Using VASP 6.6.1 with revTPSS, we search for the biaxial strain in the (001) plane at which Sr2ZrO4 (I4/mmm) reaches a volume per atom of 16.17 Å³, within 0.03 Å³. Calculations are available only at the following settings: 0, +0.8, +1.6 and +2.4 %.

At 0 %, the first calculation gives 15.62 Å³. The value so far is too low. Since stretching a crystal usually gives it more volume, the next setting should lie on the side this indicates, so we try +1.6 %. It gives 15.98 Å³.

A straight line through the last two runs reaches the target at about +2.44 %. The nearest available setting is +2.4 %, which gives 16.15 Å³. With this, the target of 16.17 Å³ is met within the tolerance, and the search is complete.

The runs described above are set out in the next table, in the same order in which they were carried out.

```
strain (%)  volume per atom (Å³)
0                          15.62
1.6                        15.98
2.4                        16.15
```